# Searching among films that contain strontium for a given surface energy

This section seeks, among 12 films that contain strontium, a crystal whose surface energy equals 0.536 J/m² to within 0.030 J/m², with each candidate calculated in turn using SevenNet-0 as implemented in SevenNet. As a starting point, the table below collects the mean nearest-neighbour distance of each candidate, as obtained in earlier calculations.

```
candidate          crystal structure    film  mean nearest-neighbour distance (Å)
SrCeO3(11-20)                   P3m1   3.8 Å                                 2.17
Sr2ZrHfO6(100)                  I4/m   8.6 Å                                 2.13
BaSrHf2O6(100)                 I-42m   8.7 Å                                 2.14
SrCaTeS(11-20)                   R3m  11.0 Å                                 2.91
SrCd(110)                  CsCl type  14.0 Å                                 3.44
Sr2FeCuSO3(100)               P4/nmm   5.8 Å                                 2.15
NaSrP(10-10)                   P-62m  13.3 Å                                 2.93
Sr2ZnCu2S2O2(100)             I4/mmm   6.0 Å                                 2.25
SrSi2(001)                    P4_132   4.9 Å                                 2.67
RbSrCO3F(11-20)                P-6m2   7.9 Å                                 1.86
SrAuBi(11-20)               P6_3/mmc   7.3 Å                                 2.97
SrAg2Si2(100)                 I4/mmm   8.8 Å                                 2.63
```

Earlier results for films that contain strontium show that those with a larger mean nearest-neighbour distance mostly have a lower surface energy, and this trend guides the choice of candidates.

The search begins with Sr2ZrHfO6(100), whose surface energy comes out as 1.099 J/m². The result lies above the target, so the next candidate should have a larger mean nearest-neighbour distance. This is SrAuBi(11-20), whose mean nearest-neighbour distance is 2.97 Å, and it yields 0.395 J/m². A linear estimate based on the last two results suggests a mean nearest-neighbour distance of about 2.80 Å. Of the remaining crystals, SrCaTeS(11-20) (2.91 Å) lies nearest to this, and its result is 0.585 J/m². The result is too high, so a candidate with a larger mean nearest-neighbour distance is needed, and NaSrP(10-10), at 2.93 Å, gives 0.534 J/m². This is accordingly the crystal that the search set out to find.